## Determination of the biaxial strain in the (001) plane at which Mg4TeO7 (F-43m) attains a target mean nearest-neighbour distance

The question addressed was at which biaxial strain in the (001) plane the mean nearest-neighbour distance of Mg4TeO7 (F-43m) attains 1.928 Å, within 0.001 Å. It was answered by PET-OMat-S calculations performed with UPET 0.3.1. No runs can be carried out except at -3.6, -2.4, -1.2 and 0 %.

The starting point was 0 %, for which 1.932 Å was found. So far the result is too high. It is known that stretching a crystal usually moves its atoms apart. Accordingly, −1.2 % is chosen as the next setting, and 1.927 Å is obtained. The tolerance is met, and the search is concluded with two runs in total.